At which share of Zr replaced by Hf does the shear modulus of ZrTaN2 (P-6m2) come to 164.0 GPa, within 0.5 GPa? Calculations with PBE in the unnamed code answer this. Runs are available only at the following settings: 0, 33.3, 66.7 and 100 %.

The search starts at 66.7 %, which gives 170.4 GPa. Since the result lies above the target and one run says nothing about the trend, a second run is made at 33.3 %. It yields 166.6 GPa. A linear estimate based on the last two runs suggests 10 %. Since 0 % is the nearest setting available, that is where the next run goes. It gives 163.7 GPa. That is within the tolerance of the target, so the search ends after three runs in total.